At what pressure does the lattice parameter a of Hf3Nb2N5 (R-3m) reach 3.107 Å, within 0.002 Å? We answer this with LDA calculations in SIESTA 5.4.2. The settings open to us are limited to 0, 3, 6 and 12 GPa.

A first calculation at 3 GPa yields 3.116 Å. So far the result is too high, and pressure usually shortens the lattice parameters. That points to 6 GPa, which gives 3.107 Å. That is within the tolerance of the target, so the search stops here.